Matching the mean nearest-neighbour distance of InN (zinc blende) to a target by changing the share of In replaced by Ga

The aim is to find the share of In replaced by Ga at which InN (zinc blende) has a mean nearest-neighbour distance of 2.05 Å, to within 0.01 Å. Calculations use SevenNet-l3i5 in SevenNet. The choice of setting is limited to 0, 25, 50, 75 and 100 %.

The search begins at 0 %, which gives 2.19 Å. The first run was at an end of the available range, and the result came out too high. This leaves settings on one side only. The next choice is 25 %, which gives 2.07 Å. The direction was right, the step too short. We continue to 75 % and get 2.01 Å. A linear estimate from the last two runs puts the target near 42 %. We run at 50 %, the closest setting, and get 2.04 Å. This meets the target. At 50 % the value is 2.04 Å. The search took four runs.

All runs described above are listed here in order.

```
share replaced (%)	mean nearest-neighbour distance (Å)
0	2.19
25	2.07
75	2.01
50	2.04
```